Which of 11 sheets that contain bismuth has an ionisation energy of 5.3 eV, within 0.1 eV? The ionisation energy is calculated with HSE06@PBE in GPAW, one candidate at a time. These values rest on structures relaxed earlier with r2SCAN+D3(BJ).

Here are the band gaps of all candidates, taken from earlier calculations.

\begin{tabular}{lrr}
\hline
candidate & form & band gap (eV) \\
\hline
Bi3SbTe6 & 2 layers & 0.9 \\
Bi2Te3 & 2 layers & 1.0 \\
BiSbI6 & single layer & 2.9 \\
AgBiCl2O & single layer & 2.6 \\
BiI3 & single layer & 3.3 \\
Bi2Te2S & single layer & 1.4 \\
Bi2Sb2Te5Se & 2 layers & 0.8 \\
BiBrO & 2 layers & 3.1 \\
Bi2S3 & single layer & 1.7 \\
BiSb3Se6 & single layer & 1.1 \\
Bi2TeSe2 & parallel, Se over Se & 1.5 \\
\hline
\end{tabular}

To choose among the candidates, we use what earlier results show for sheets that contain bismuth: a larger band gap mostly comes with a higher ionisation energy. The first candidate is BiI3, with an ionisation energy of 7.0 eV. Above the target. Next is Bi2Te2S, with a band gap of 1.4 eV, which is smaller. The calculation gives 5.7 eV. A straight line through the last two results puts the target at a band gap of about 0.8 eV. Of the crystals left, Bi2Sb2Te5Se comes nearest, at 0.8 eV, and gives 5.1 eV. From the last two results, a straight line meets the target at a band gap of roughly 1.0 eV. Among those left, Bi2Te3 is nearest with 1.0 eV, and its result is 5.3 eV. This crystal is the one that was looked for, so the search stops here.